Which of 11 crystals that contain potassium has a bulk modulus of 183 GPa, within 7 GPa? We calculate the bulk modulus one candidate at a time with PBE in CP2K.

The table below lists the formation energy of each candidate from earlier calculations.

```
candidate          formation energy (eV/atom)
K2LaScTe4 (C2/m)                        -1.38
K2TaNbO6 (Fm-3m)                        -2.62
KNaTa2O6 (P4/mmm)                       -2.73
KYS2 (R-3m)                             -1.96
K2ReCl6 (Fm-3m)                         -1.38
CsKPdBr4 (Pmmm)                         -1.31
K2ReI6 (Fm-3m)                          -0.81
K2PtC2 (P-3m1)                          -0.14
K4MnZnTe4 (I222)                        -0.91
KScTeS (R3m)                            -1.53
KYC4 (C2/m)                              0.15
```

For crystals that contain potassium, earlier results link a higher formation energy to a lower bulk modulus in most cases, and we pick candidates accordingly.

For KScTeS, the first candidate, we get 39 GPa.

The result is too low. Next comes KNaTa2O6, whose formation energy is lower at -2.73 eV/atom, and it yields 192 GPa.

A straight line through the last two results puts the target at a formation energy of about -2.66 eV/atom. Of the crystals left, K2TaNbO6 comes nearest, with -2.62 eV/atom. It gives 181 GPa.

The search therefore ends with this crystal as the one we are looking for.